The question here is which pressure brings the volume per atom of MgAg (CsCl type) to 16.49 Å³, within 0.07 Å³. I ran r2SCAN+rVV10 in VASP to find it. The available runs cover 0, 2, 4, 6 and 8 GPa and nothing in between.

My first calculation is at 0 GPa. It gives 17.71 Å³. With the value too high, I used what is known from physics: pressure lowers the volume per atom. That pointed me to 2 GPa, and the run gave 17.27 Å³. The linear estimate from the last two points is 5.5 GPa. I take 6 GPa as the nearest available setting. It gives 16.54 Å³. So the answer is 6 GPa, where the value is 16.54 Å³, close enough to 16.49 Å³. I needed three runs.